This section determines the thickness of a film with (110) faces at which the mean nearest-neighbour distance of HgS (zinc blende) equals 2.496 Å to within 0.001 Å, using PBEsol calculations in Quantum ESPRESSO. Only the settings 6.2, 10.4, 14.6 and 18.7 Å are accessible to the calculations.

At 6.2 Å, the first calculation yields 2.487 Å. The search began at an extreme of the available settings. The value obtained there was too low, which leaves only settings on one side. Of these, 14.6 Å is taken next and gives 2.504 Å. The target lies between the results at 6.2 Å and 14.6 Å, so the next run is at 10.4 Å, between the two. It gives 2.496 Å. This value meets the target of 2.496 Å within the tolerance, and no further run is needed.